Among 12 crystals of space group I-4m2 that contain oxygen, I'm looking for one whose band gap comes to 1.40 eV, within 0.08 eV. Method: PBE in CP2K, one candidate per run. The table lists the formation energy of each candidate, known from previous calculations.

<table>
<tr><th>candidate</th><th>formation energy (eV/atom)</th></tr>
<tr><td>SnSiO4</td><td>−1.78</td></tr>
<tr><td>ZrTi2GeO8</td><td>−2.50</td></tr>
<tr><td>LaTaGe2O8</td><td>−2.20</td></tr>
<tr><td>LaYV2O8</td><td>−3.01</td></tr>
<tr><td>YTaSi2O8</td><td>−2.94</td></tr>
<tr><td>YNbSiGeO8</td><td>−2.54</td></tr>
<tr><td>YTi2TaO8</td><td>−3.04</td></tr>
<tr><td>LaTaSi2O8</td><td>−2.77</td></tr>
<tr><td>Lu2VAsO8</td><td>−2.59</td></tr>
<tr><td>ScTaSi2O8</td><td>−2.90</td></tr>
<tr><td>Si2GeSnO8</td><td>−1.79</td></tr>
<tr><td>Mg2CdO3</td><td>−1.99</td></tr>
</table>

For crystals of space group I-4m2 that contain oxygen, previous results show the band gap is mostly smaller where the formation energy is higher. We use this to pick the next candidate.

Candidate 1 is YTaSi2O8, with a band gap of 3.29 eV. Too high. Going to a higher formation energy, I picked Mg2CdO3 (−1.99 eV/atom), which gives 1.44 eV. This result fits, so this crystal is the answer and the search ends.